Finding the pressure that gives Li8HfO6 (R-3) a chosen lattice parameter a

At which pressure does the lattice parameter a of Li8HfO6 (R-3) come to 5.30 Å, within 0.01 Å? We answer this with PET-MAD-S 1.6 calculations in UPET 0.3.1. The search is limited to the settings 0, 3, 6, 9 and 12 GPa.

We start at 0 GPa. The result is 5.44 Å. The value so far is too high. We know that pressure usually shortens the lattice parameters. The next setting is therefore 6 GPa. It gives 5.35 Å. A straight line through the last two runs reaches the target at about 9.3 GPa. The nearest available setting is 9 GPa. It gives 5.30 Å. The result is close enough to 5.30 Å. No further run is needed.